## Finding the biaxial strain in its plane that gives VS2 (single layer) a chosen mean nearest-neighbour distance

Here we search for one setting. What biaxial strain in its plane brings the mean nearest-neighbour distance of VS2 (single layer) to 2.322 Å? We accept any result within 0.001 Å. The runs use CP2K with LDA. Keep in mind that we cannot pick any setting we like. Runs exist for 0, +0.8, +1.6 and +2.4 % and nothing else.

We start at 0 %. The result is 2.311 Å. We are too low at the moment. Recall that stretching a crystal usually moves its atoms apart. This points us to +1.6 %, which gives 2.322 Å. This is within the tolerance, and the search ends. In total we made two runs.